Which of 12 crystals of space group Cm has a transverse speed of sound of 3.47 km/s, within 0.08 km/s? We calculate the transverse speed of sound with MACE-MPA-0+D3(BJ) in MACE, one candidate at a time. The table below lists the volume per atom of every candidate, taken from earlier calculations.

```
candidate,volume per atom (Å³)
Hg7Te5S2,32.5
Mg2ScGa3O8,11.1
Zn2Al3GaO8,10.1
Ga3In3AsP5,23.5
LuAl2GaO6,11.2
CdSn5O6,18.0
LuAl3O6,10.8
ScTaNbAlO8,13.0
Ba2Zr3HfSn2O12,15.0
Ta3NbN4O4,13.7
Al3In3Sb2As2P2,26.1
Sc2TaNbO8,13.9
```

The choice follows a trend from earlier results for crystals of space group Cm: those with a larger volume per atom mostly have a lower transverse speed of sound.

A first calculation for Zn2Al3GaO8 yields 3.77 km/s. This is too high, so the next candidate has a larger volume per atom: ScTaNbAlO8, with 13.0 Å³. It gives 3.51 km/s. With this result, the search has found the crystal it needs.